Setting the mean nearest-neighbour distance of ScInN2 (R-3m) through the pressure

The aim is to find the pressure at which ScInN2 (R-3m) has a mean nearest-neighbour distance of 2.2626 Å, to within 0.0010 Å. Calculations use r2SCAN in the unnamed plane-wave code. Runs are possible only at 0, 2, 4, 6 and 8 GPa.

A first calculation at 0 GPa yields 2.2728 Å. So far the value is too high. We know that pressure usually brings the atoms closer together. The search therefore moves to 2 GPa and obtains 2.2654 Å. We go further in the same direction, to 6 GPa. The result is 2.2516 Å. The target lies between the results at 2 GPa and 6 GPa. The next run is at 4 GPa, between the two. It gives 2.2584 Å. The search ends without a match. The target of 2.2626 Å sits between the results for 2 GPa and 4 GPa. These settings are adjacent, and neither result is close enough. The best is 2 GPa, giving 2.2654 Å. Interpolating linearly gives an estimate of about 2.8 GPa.